Here the target is a change in volume per atom of −10.26 % for ZnCd2PbSe4 (P3m1), within 0.40 %, and the quantity we vary is the pressure. Calculations are done with PBE in VASP. Keep in mind that calculations are available only at 1.5, 3, 4.5 and 6 GPa, so the answer has to be one of these settings.

The calculation at 4.5 GPa comes out at −8.85 %. Too high. To learn which direction helps, we make a second run at 3 GPa and obtain −6.33 %. A linear estimate from the last two points puts the target near 5.3 GPa. We take the closest setting, 6 GPa, and obtain −11.08 %. The search ends without a match. The neighbouring settings 4.5 GPa and 6 GPa give results on either side of −10.26 %, and both fall outside the tolerance. Of the two, 6 GPa comes closest, at −11.08 %. Interpolating linearly between them puts the target at about 5.4 GPa.

The following table gathers every run from the steps above, in the order they were made.

| pressure (GPa) | change in volume (%) |
|---|---|
| 4.5 | −8.85 |
| 3 | −6.33 |
| 6 | −11.08 |